The question is which biaxial strain in the (100) plane brings the in-plane stress of FeNi2 (Cmmm) to −3.767 GPa, within 0.300 GPa. Calculations with PBE in VASP answer it. The available settings are limited to -1.5, -0.75, +0.75 and +1.5 %.

Run 1 at +0.75 % yields 1.639 GPa. The last result was too high. Given that more stretching needs more tensile stress, −0.75 % is chosen next. It yields −1.840 GPa.

The last two runs, joined by a straight line, put the target near −1.58 %. The run at −1.5 %, the closest setting available, gives −3.834 GPa. The target was −3.767 GPa. This result is within tolerance, and the search stops here.